The band gap of 13 crystals of space group Pmm2 is calculated one candidate at a time, with PBE in FLEUR MaX-R8.1, until one reaches 2.11 eV within 0.09 eV.

The candidates and their known mean atomic mass are as follows.

| candidate | mean atomic mass (u) |
|---|---|
| Zn3Ag3Sn2 | 95 |
| Al3BN4 | 18 |
| Cr3Ga2W3 | 106 |
| Zn2Cd2TeSe3 | 90 |
| MgZn2HgSe4 | 84 |
| Zr3Ti4TaSi8 | 54 |
| CaMgAsI | 67 |
| Sc2GaInN4 | 41 |
| AlCo | 43 |
| GaInSbAs | 95 |
| MgZn3O4 | 36 |
| Zn2Be2TeSe3 | 64 |
| Nb2WMo | 116 |

Earlier results for crystals of space group Pmm2 show that a higher mean atomic mass mostly goes with a smaller band gap. This guides the choice of candidates.

1. First candidate: GaInSbAs. Its band gap comes out as 0.00 eV.
2. The result lies below the target, so MgZn3O4 is tried next, as its mean atomic mass is lower (36 u). It gives 1.19 eV.
3. The value falls short of the target, so the next candidate has a lower mean atomic mass. Al3BN4, at 18 u, gives 2.88 eV.

No candidate was found for the target of 2.11 eV. The expected mean atomic mass lies between 18 u and 36 u, as set by the results and the search rule, and no untried candidate has a value there. Al3BN4 came closest, with 2.88 eV.